### Selection of a candidate from crystals that contain silicon on the basis of volume per atom

We sought, among 10 crystals that contain silicon, a crystal with a volume per atom of 9.4 Å³, within 0.3 Å³. The volume per atom was calculated for one candidate at a time with PET-OMAD-S in UPET.

Known values of mean atomic mass for the candidates are collected in the table below.

```
candidate   structure  mean atomic mass (u)
Pt8Si3Ge         P2/m                 143.1
Mg4SiGeO8        P3m1                  23.3
CaCu2SiTe4      I-42m                  88.2
ScVSiGe        Pmc2_1                  49.2
Mg3ZnSi2O8       R-3m                  23.0
Co3RuSi8         R-3m                  41.9
Pd6Si2Ge          P-6                  85.3
Si3C             P2/m                  24.1
HfTiSi2          R-3m                  70.6
HfSi7C8          P3m1                  29.4
```

Among crystals that contain silicon, a higher mean atomic mass has in earlier results mostly gone with a larger volume per atom. The selection of candidates was guided accordingly.

The calculation for Pd6Si2Ge, the first candidate, gives 14.2 Å³. As the result exceeds the target, we turned to Co3RuSi8, whose mean atomic mass is lower (41.9 u). The calculated value is 13.0 Å³. This is too high, so a crystal with a lower mean atomic mass was chosen next: Mg3ZnSi2O8, with a mean atomic mass of 23.0 u. It gives 9.5 Å³. The search thus ends with this crystal, whose value agrees with the target of 9.4 Å³ within the tolerance.